Task: find the share of Li replaced by La at which LiAg (CsCl type) has a lattice parameter a of 3.74 Å (tolerance 0.03 Å). Calculations are run with PBEsol in VASP 6.6.1. Only the settings 0, 25, 75 and 100 % are available for calculation.

The first run is made at 0 %. Result: 3.11 Å. 25 % was chosen next, because the first run, made at one end of the range, had given a value that was too low and left settings on only one side. It gave 3.40 Å.

A straight line through the last two runs reaches the target at about 54 %. The nearest available setting, 75 %, gives 3.67 Å. Right direction, too short a step. A run further on, at 100 %, gives 3.75 Å. This is within the tolerance, and the search ends.

All runs are collected below in the order performed.

| share replaced (%) | a (Å) |
|---|---|
| 0 | 3.11 |
| 25 | 3.40 |
| 75 | 3.67 |
| 100 | 3.75 |